### Searching among films with (100) faces for a given net spin moment per atom

Which of 11 films with (100) faces has a net spin moment per atom of 0.62 μB, to within 0.05 μB? The net spin moment per atom is calculated with r2SCAN+rVV10 in the unnamed plane-wave code, one candidate at a time. All geometries were taken from earlier relaxations with PBEsol.

For each candidate the density of states near the Fermi level has been calculated before, and the values are listed in the table.

```
candidate      crystal structure                     film  DOS within 0.2 eV of the Fermi level (states/eV per atom)
FeMoSi2(100)                P2_1                    9.3 Å                                                        0.6
LaMnAs(100)               P4/nmm                    6.0 Å                                                        0.7
VO2(100)                P4_2/mnm                    6.8 Å                                                        0.3
Co4Pd3(100)                    –  10 Å, Pd at the surface                                                        0.8
LaFeSi(100)               P4/nmm                    6.1 Å                                                        0.5
Co4Pd2Pt(100)                  –  10 Å, Pt at the surface                                                        0.8
CoNiRu(100)               P2_1/m                    8.7 Å                                                        1.1
MgMnGe(100)               P4/nmm                    9.6 Å                                                        0.5
CaCo2P2(100)              I4/mmm                    7.6 Å                                                        0.5
ThFe2SiC(100)               Cmcm                    5.8 Å                                                        0.7
TiNbO4(100)                I-4m2                    5.9 Å                                                        0.2
```

Among films with (100) faces, a higher density of states near the Fermi level has mostly gone with a larger net spin moment per atom in earlier results, and this guides which candidate to try.

Take Co4Pd2Pt(100) first. Its calculated net spin moment per atom is 1.27 μB. To bring the value down, we move to LaFeSi(100), whose density of states near the Fermi level of 0.5 states/eV per atom is lower. Its result is 0.54 μB. Too low, so a higher density of states near the Fermi level is wanted. We take FeMoSi2(100) (0.6 states/eV per atom), which yields 0.52 μB. Contrary to the rule of thumb, FeMoSi2(100) takes us further from the target. Clearly the density of states near the Fermi level does not settle the matter alone, and we continue. Since the value is too low, we choose LaMnAs(100), with a higher density of states near the Fermi level of 0.7 states/eV per atom, and obtain 0.65 μB. This is the crystal that meets the target of 0.62 μB, and we stop after four runs.